Question: at which thickness of a film with (100) faces does the density of states near the Fermi level of CrP2 (C2/m) reach 0.44 states/eV per atom, within 0.02 states/eV per atom? Calculations with PBEsol in VASP 6.6.1 are used to answer it. Runs are available only at 3.5, 7.1, 10.6 and 14.1 Å.

A first calculation at 3.5 Å returns 0.72 states/eV per atom. Too high at the extreme setting means every candidate left lies on one side of it. The next run uses 10.6 Å and returns 0.45 states/eV per atom. The result meets the target (0.44 states/eV per atom) within tolerance. Search complete.